**Locating the wanted band gap among crystals of four elements**

Among 9 crystals of four elements, the workflow seeks one with a band gap within 0.10 eV of 4.12 eV, calculating the band gap with PBE in GPAW for one candidate at a time. The formation energy of every candidate is known from earlier calculations and is listed below.

```
candidate	structure	formation energy (eV/atom)
CsLaAl2As2	Pm	-0.50
Mn4RhIr3Si4	Pm	-0.51
ZrTi5N4O6	Cm	-2.35
TaNb2Co8Mo	P3m1	-0.14
Y3ScIn4O12	R3	-2.52
Ba2WMoO8	I-4	-2.62
ScAlInN3	P3m1	-0.81
AlGa3In2Sb6	Cm	-0.14
GeSnPb6C4	C2	1.15
```

In earlier results on crystals of four elements, formation energies and band gaps mostly move in opposite directions, a higher formation energy going with a smaller band gap. The search relies on this.

First, AlGa3In2Sb6 is calculated. Its band gap is 0.00 eV.

The result lies below the target, so the search moves to a lower formation energy. Ba2WMoO8, at −2.62 eV/atom, gives 4.09 eV.

This crystal is the one sought, and the search ends.